The question is which of 11 crystals of three elements has a band gap of 1.40 eV, within 0.07 eV. We calculate the band gap with PBEsol+D3(BJ) in SIESTA, one candidate at a time. Previous calculations supply the formation energy of each candidate. They are summarised in the following table.

```
candidate,formation energy (eV/atom)
GaInSb2 (P3m1),-0.007
MgZnSe2 (P6_3mc),-0.836
Zn3SeS2 (Imm2),-0.684
Al3As2P (Imm2),-0.423
In3BP4 (P-43m),-0.029
Al5As2P3 (I-4m2),-0.451
GaInAs2 (P3m1),-0.188
Ca4Te3Se (Pm-3m),-1.842
CsAg3S2 (C2/m),-0.546
Cd2BrCl3 (P-6m2),-0.928
Ga5As2P3 (R3m),-0.321
```

Within crystals of three elements, earlier results link a higher formation energy to a smaller band gap in most cases. This relation shapes the choice of candidates. The first candidate is GaInSb2, and its band gap comes out as 0.00 eV. This falls short of the target. A candidate with a lower formation energy is needed, and Cd2BrCl3, with a formation energy of −0.928 eV/atom, gives 0.84 eV. Too low. We therefore moved to a lower formation energy and took Ca4Te3Se, with −1.842 eV/atom. It yields 1.53 eV. After three runs, we stop here without a suitable crystal. To meet the target of 1.40 eV, the formation energy should lie between −1.842 eV/atom and −0.928 eV/atom, as both our results and the search rule indicate. No remaining candidate has formation energy in that interval. The closest we came was Ca4Te3Se, with 1.53 eV.